Exercise: choosing from crystals of space group Pm-3m that contain carbon by density

Out of 11 crystals of space group Pm-3m that contain carbon, the aim was to find one with a density of 8.893 g/cm³, allowing 0.200 g/cm³. Candidates were calculated one after another with SevenNet-l3i5 in SevenNet 0.13.0. For every candidate, the mean atomic mass had been known beforehand. The table below gave it.

| candidate | mean atomic mass (u) |
|---|---|
| Mn3AlC | 40.8 |
| Mn3GaC | 49.3 |
| Y3AlC | 61.1 |
| YC6 | 23.0 |
| AlCo3C | 43.2 |
| Ti3AlC | 36.5 |
| Co3SnC | 61.5 |
| W3SnC | 136.4 |
| Ti3InC | 54.1 |
| Nb4CN3 | 53.2 |
| ZnFe3C | 49.0 |

The choice was guided by earlier results for crystals of space group Pm-3m that contain carbon: among them, a higher mean atomic mass mostly came with a higher density.

The search started with AlCo3C. Its density was 6.940 g/cm³. The value lay below the target, so the search moved to a higher mean atomic mass. For Co3SnC, with 61.5 u, the calculation gave 9.000 g/cm³. This crystal fell within the tolerance, so the search was complete after two runs.